Among 12 crystals that contain platinum, I looked for one with a maximum atomic spin moment of 3.8 μB (within 0.1 μB), calculating the candidates one after another with AM05 in SIESTA 5.4.2. The crystal structures were relaxed beforehand with PBE.

For each candidate, the density of states near the Fermi level is known from previous calculations and is shown below.

| candidate | DOS within 0.2 eV of the Fermi level (states/eV per atom) |
|---|---|
| MnGaPt (P6_3/mmc) | 0.629 |
| VPtSi (half-Heusler) | 0.858 |
| FeCoPt2 (I-4m2) | 0.943 |
| FeNiPdPt (Cmmm) | 1.049 |
| FePtSb (P-62m) | 1.321 |
| CoNiPdPt (Cmmm) | 1.274 |
| CrNiPdPt (Cmmm) | 1.267 |
| Fe5Ni4Pt (Pmmm) | 0.650 |
| MnPtGe (P6_3/mmc) | 0.648 |
| FePtP (P-62m) | 0.915 |
| NiAu2Pd2Pt3 (Fmm2) | 1.442 |
| MnInPt (P6_3/mmc) | 0.568 |

For crystals that contain platinum, earlier results show that the maximum atomic spin moment is mostly smaller where the density of states near the Fermi level is higher, so the search follows that trend.

Starting with MnPtGe, the calculation gives 3.5 μB. The value falls short, so the next choice is MnInPt, whose density of states near the Fermi level of 0.568 states/eV per atom is lower. Its result is 3.8 μB. The result for MnInPt is 3.8 μB, close enough to 3.8 μB, so the search stops there after two runs.